Which biaxial strain in the (001) plane gives Au9HgSn2 (C2) a mean nearest-neighbour distance of 2.89 Å, within 0.01 Å? Runs with r2SCAN in the unnamed code are used to find it. Runs are available only at 0, +1, +2 and +3 %.

Starting at +2 %, the calculation gives 2.86 Å.

The value is below the target. The direction is not yet known. A second run at +1 % gives 2.87 Å.

The value moved toward the target but fell short. So the next run goes further, to 0 %. It gives 2.89 Å.

The target of 2.89 Å is reached within the tolerance. The search ends here after three runs.